Calculations with PBEsol in the unnamed plane-wave code are used to find, among 15 crystals of 5 elements, a crystal with a formation energy of -2.81 eV/atom, within 0.10 eV/atom. The candidates are treated one at a time. For each candidate, the volume per atom has been determined in previous calculations, as summarised in the table below.

| candidate | volume per atom (Å³) |
|---|---|
| Al2GaCd3Bi3Te3 (Cm) | 32.94 |
| KLiTaNbO6 (R3) | 12.43 |
| BaNa4SrCd2Sb4 (Pm) | 29.58 |
| Al2GaInCu4O8 (C2/m) | 11.07 |
| ZrSiGeSnO8 (Imm2) | 10.55 |
| Al4In2BiAs4P (P3m1) | 25.30 |
| LuScSiGeO7 (P1) | 12.39 |
| YSc3Al4In4N12 (P3m1) | 10.96 |
| Al3Ga2InAs3P3 (Cm) | 22.28 |
| RbKAlAgF6 (F-43m) | 14.94 |
| Y3ScIn4B4N12 (P3m1) | 12.42 |
| Li4Mg2SiGeO8 (Pm) | 10.47 |
| BaSrZrTiO6 (Pmm2) | 13.42 |
| Cd3HgTeSe2S (Cm) | 28.79 |
| ZrHfSi3GeN8 (Pm) | 12.42 |

As earlier results for crystals of 5 elements show, those with a larger volume per atom mostly have a higher formation energy as well, and this relationship informs the order in which candidates are examined.

The calculation for Cd3HgTeSe2S, taken first, gives -0.43 eV/atom. This value is too high, so a crystal with a smaller volume per atom is considered next: LuScSiGeO7, whose volume per atom is 12.39 Å³. It gives -2.93 eV/atom. Drawing a straight line through the two most recent results, the target corresponds to a volume per atom of roughly 13.18 Å³. Among the candidates left, BaSrZrTiO6, with 13.42 Å³, lies closest, and its calculation gives -3.28 eV/atom. With BaSrZrTiO6, the result diverged from the target in spite of the rule of thumb, which suggests that more than the volume per atom is involved. To raise the result, a candidate with a larger volume per atom is selected, namely RbKAlAgF6 (14.94 Å³). It yields -2.78 eV/atom. The result matches the target of -2.81 eV/atom within the tolerance, so this crystal is identified as the one sought.